To locate the strain along [0001] under uniaxial stress that brings the density of Ga2GeTe4 (R-3m) to 6.307 g/cm³ (tolerance 0.010 g/cm³), we carried out a series of rev-vdW-DF2 calculations with Quantum ESPRESSO. Calculations are available only at the following settings: -1.5, 0, +1.5 and +3 %.

At 0 %, the calculation gives 6.339 g/cm³. Because stretching a crystal usually lowers its density, a value that is too high indicates on which side the target lies. The next run was therefore made at +3 % and yielded 6.218 g/cm³. Since the target falls between the values obtained at 0 % and +3 %, we chose +1.5 %, which lies between them. This yields 6.281 g/cm³. The search ends without a setting that meets the tolerance. The target of 6.307 g/cm³ falls between the results obtained at 0 % and +1.5 %, which are adjacent among the available settings. The nearest value, 6.281 g/cm³, belongs to +1.5 %. A straight line between the two results would reach the target at about +0.8 %.